Using MACE-MPA-0 in MACE, we calculate the volume per atom of Cr2NiSe4 (spinel) at several settings of the strain along [001] under uniaxial stress, looking for the one that gives 19.29 Å³ within 0.01 Å³. Runs are available at -1.5, -0.75, 0, +0.75 and +1.5 % and at no other settings.

A first calculation at 0 % yields 19.37 Å³.

It helps to recall that stretching a crystal usually gives it more volume. With the value too high, this points us toward -1.5 %, which gives 19.29 Å³.

This result is close enough to the target, so the search stops after two runs.